I look among 11 crystals of space group R-3 for one with a minimum direct gap of 3.41 eV, within 0.20 eV. Each candidate is calculated separately with GLLB-SC in GPAW. The crystal structures come from an earlier relaxation with PBEsol. The mean atomic mass is known for all candidates. The table below shows it.

| candidate | mean atomic mass (u) |
|---|---|
| MgSiO3 | 20 |
| MgGeO3 | 29 |
| MgSnO3 | 38 |
| Ca3WO6 | 40 |
| LiAsF6 | 24 |
| MgCdC2O6 | 26 |
| MgSnB2O6 | 26 |
| KSbO3 | 42 |
| SiGe3O8 | 31 |
| NaTaO3 | 50 |
| SiSn3O8 | 43 |

For crystals of space group R-3, a higher mean atomic mass has mostly gone with a smaller minimum direct gap in earlier results, and this guides my choice.

Starting with MgCdC2O6, I find 7.25 eV. The result is above the target. I therefore choose SiSn3O8, with a higher mean atomic mass of 43 u, and get 3.37 eV. So this crystal is the one I wanted, and I stop here.